This search varies the share of Si replaced by Sn for Si5GeN8 (Pm). The target mean nearest-neighbour distance is 1.89 Å, within 0.01 Å. Each run is a calculation with PBEsol in the unnamed code. Calculations can be done at 0, 40, 60, 80 and 100 % and at no other setting.

First run at 100 %. Result: 1.98 Å. The value from the first run is too high. That run used an extreme setting, so only one direction is left. We take 80 % next. The result is 1.89 Å. This is within the tolerance. The search ends.